### Search over biaxial strain in the (0001) plane for a target in-plane stress of TaMoSeS3 (P3m1)

Wanted is the biaxial strain in the (0001) plane at which the in-plane stress of TaMoSeS3 (P3m1) comes to -5.73 GPa, give or take 0.50 GPa. The answer comes from calculations with PBE+D3(BJ) in VASP. The available settings are limited to -2, -1, +1 and +2 %.

The search starts at -1 %. The result is -2.63 GPa. So far the value is too high. It is known that more stretching needs more tensile stress. This points to -2 % as the next setting. The result is -5.45 GPa. This is within the tolerance of the target. The search ends with two runs in total.